### Matching a target mean nearest-neighbour distance within a set of crystals of four elements

We search 14 crystals of four elements for a crystal with a mean nearest-neighbour distance of 2.1660 Å, accepting deviations up to 0.0400 Å. Each candidate is calculated separately with PBE in GPAW 26.7.0. For every candidate the mean atomic mass is known in advance, and it is given in the table below.

```
candidate,mean atomic mass (u)
Y2SiGeO7 (Pm),35.5
LaScSi2O7 (C2),32.0
BaSrHf6O12 (R3m),74.4
AlIn3Bi2As2 (Cm),117.4
Al6Co3Ni2Ag (P-3m1),47.0
ScZn2CuSe4 (I-42m),69.4
TaAl6Cu2Mo2 (Cm),60.2
CaLi4CdSn2 (R-3m),52.2
Ta4Nb4PC7 (Imm2),75.7
CaCdC2O6 (R-3),27.3
Ca6SbAsN2 (Fm-3m),46.5
Hf2FeCuO6 (R3),57.2
ZrSiSnC (Pmm2),62.5
Sr6ZnRu2O12 (C2/m),46.9
```

Since earlier results for crystals of four elements show a larger mean nearest-neighbour distance mostly accompanying a higher mean atomic mass, this relation serves as a guide in the search.

The search starts with AlIn3Bi2As2, whose mean nearest-neighbour distance is calculated to be 2.6625 Å. Because the last result is too high, we move to BaSrHf6O12, whose mean atomic mass of 74.4 u is lower. The calculation yields 2.1624 Å. This lies within the tolerance around the target of 2.1660 Å, so this crystal is the one sought, found after two runs.